This section searches for the biaxial strain in the (10-10) plane that brings the mean nearest-neighbour distance of ZnCd3SeS3 (R3m) to 2.428 Å, to within 0.001 Å, using PBEsol calculations in the unnamed code. For this question the available settings are 0, +0.8, +1.6 and +2.4 %. No other values can be computed.

The result of the first run, at 0 %, is 2.422 Å.

Here the value is too low, and stretching a crystal usually moves its atoms apart. This points to +1.6 % as the next setting, which yields 2.436 Å.

The last two results, joined by a straight line, reach the target at about +0.69 %. A run at +0.8 %, the nearest setting, gives 2.429 Å.

Since this falls within the tolerance, the search is complete after three runs.